Adjusting the pressure to reach a target mean nearest-neighbour distance in GaAlN2 (P-4m2)

The question was at which pressure the mean nearest-neighbour distance of GaAlN2 (P-4m2) comes to 1.8961 Å, within 0.0020 Å. I answered it by calculations with PET-OMAD-S in UPET. The calculations can only be carried out at 0, 4, 8, 12 and 16 GPa, so the answer is limited to these settings.

The starting point was 0 GPa, where the result was 1.9092 Å. It is known that pressure usually brings the atoms closer together. As the value was too high, the next run used 8 GPa, and the result was 1.8845 Å.

The last two runs, joined by a straight line, suggest about 4.2 GPa. At 4 GPa, the nearest setting available, the result was 1.8963 Å. As this is within the tolerance, no further runs were needed. The search took three runs in total.